This section searches for the biaxial strain in the (001) plane that gives YNiBi (half-Heusler) a volume per atom of 22.37 Å³, with a tolerance of 0.07 Å³. All runs use optB88-vdW, as implemented in SIESTA 5.4.2. The available settings are limited to -2, -1, 0, +1 and +2 %.

The search begins at 0 %, with a result of 22.66 Å³. Given that stretching a crystal usually gives it more volume and that the present value is too high, the next run uses −1 %. Its result is 22.33 Å³. The target is reached at −1 %, where the value is 22.33 Å³. In total, two runs were made.